Finding the pressure at which ScAlIn2O6 (R3) reaches a target density

The pressure is sought at which the density of ScAlIn2O6 (R3) reaches 6.111 g/cm³, within 0.020 g/cm³. This is answered by calculations with PET-OMat-S in UPET. The runs are limited to 0, 5, 10 and 15 GPa.

A first run at 0 GPa gives 5.645 g/cm³. 10 GPa is chosen next. The reason is that the current value is too low and pressure raises the density. The run at 10 GPa gives 5.958 g/cm³. The last two runs are joined by a straight line. It meets the target at about 14.9 GPa. At 15 GPa, the nearest setting, 6.099 g/cm³ is found. The result is close enough to 6.111 g/cm³, and the search is complete.